We calculate the volume per atom of 10 crystals that contain scandium one after the other with PBE in SIESTA, until a value lies within 0.100 Å³ of 12.928 Å³.

The mean atomic mass of each candidate is already known and listed below.

| candidate | structure | mean atomic mass (u) |
|---|---|---|
| La2ScAlO6 | I4/m | 45 |
| Sc3AlN4 | Pm-3m | 27 |
| YSc2AlN4 | Pmmm | 33 |
| ScCuF4 | R-3m | 31 |
| ScGeSbS4 | Cmme | 53 |
| YSc2InN4 | I-4m2 | 44 |
| ScInO3 | R-3 | 42 |
| ScAlO3 | R3c | 24 |
| ScGa2InN4 | Pm | 44 |
| ScAl2BiO6 | R3 | 40 |

The search draws on a trend seen earlier for crystals that contain scandium: a higher mean atomic mass mostly comes with a larger volume per atom.

First, YSc2AlN4 is calculated. Its volume per atom is 11.701 Å³.

That is too low, so a crystal with a higher mean atomic mass comes next: ScInO3, with a mean atomic mass of 42 u. It gives 12.708 Å³.

Too low. Next is YSc2InN4, whose mean atomic mass is higher at 44 u. Result: 12.864 Å³.

This is the crystal the search was looking for.